Target volume per atom of PdSi (Pnma): scan over biaxial strain in the (010) plane

We searched for the biaxial strain in the (010) plane that brought the volume per atom of PdSi (Pnma) to 14.645 Å³, within 0.008 Å³, using PBEsol calculations in VASP. Only the settings 0, +1.5, +3 and +4.5 % were accessible to the calculations.

The first run, at 0 %, gave 14.542 Å³. The next setting followed from physics: stretching a crystal usually gives it more volume. As the value was too low, we ran +3 %, which gave 14.646 Å³. This was within the tolerance, and the search ended there.